**Locating the biaxial strain in the (010) plane at which TaNbP2 (C2) attains a prescribed mean nearest-neighbour distance**

The question here is at which biaxial strain in the (010) plane the mean nearest-neighbour distance of TaNbP2 (C2) reaches 2.5309 Å, within 0.0006 Å, and calculations with PET-OMat-S in UPET 0.3.1 are used to answer it. The calculations, however, can be carried out only at the settings -1, -0.5, 0, +0.5 and +1 %, and the answer must therefore be sought among these values.

Starting at +1 %, one obtains 2.5429 Å. It is known that stretching a crystal usually moves its atoms apart. With the current value too high, this fixes the side on which the search must continue, and the run with +0.5 % returned 2.5405 Å. Drawing a straight line through the last two points, one expects the target near -1.50 %. The run at -1 %, the nearest setting to this, yields 2.5313 Å. The result falls within the tolerance of the target, and the search is complete after three runs.